# Searching crystals with the half-Heusler structure for a target bulk modulus

This entry identifies which of 11 crystals with the half-Heusler structure has a bulk modulus of 58 GPa, within 6 GPa. It calculates the bulk modulus for one candidate at a time with PBEsol in SIESTA 5.4.2. Earlier calculations provide the formation energy of every candidate. The table shows these values.

```
candidate,formation energy (eV/atom)
TiPtGe,-0.855
HfCoSi,-0.614
TiAlAu,-0.412
ZrAlAu,-0.554
ZrPtSi,-1.058
TiPtSi,-0.966
KInSn,-0.124
HfInAu,-0.387
InPtSn,-0.459
HfPtSi,-1.033
LiMgBi,-0.418
```

In earlier results for crystals with the half-Heusler structure, the bulk modulus is mostly lower when the formation energy is higher. The candidates are chosen with this in mind.

The search starts with HfPtSi, whose bulk modulus comes out at 176 GPa.

That is too high, so the next candidate has a higher formation energy: HfInAu, with a formation energy of -0.387 eV/atom. It gives 128 GPa.

Since the value lies above the target, the search picks KInSn, whose formation energy of -0.124 eV/atom is higher. It gives 26 GPa.

After three runs, the search stops with no crystal found. The results and the guiding rule give the wanted crystal a formation energy between -0.387 eV/atom and -0.124 eV/atom, yet none of the untried candidates lies there. KInSn comes closest, with 26 GPa.